The aim is to find the biaxial strain in the (001) plane at which the net spin moment per atom of Co2Rh3Ru (C2/m) comes to 0.413 μB, within 0.010 μB. Calculations with PBEsol in VASP 6.6.1 are used for this. Runs may be made at -1.2, 0, +1.2 and +2.4 %. No other settings are possible.

The first run, at 0 %, gives 0.443 μB. The result exceeds the target. To find which way to go, a further run is made at -1.2 %, which gives 0.375 μB. Since -1.2 % and 0 % are neighbours among the available settings and bracket the target of 0.413 μB without either meeting the tolerance, no suitable setting exists. The better of the pair is 0 %, which gives 0.443 μB. A linear fit between the two results puts the crossing at about -0.5 %.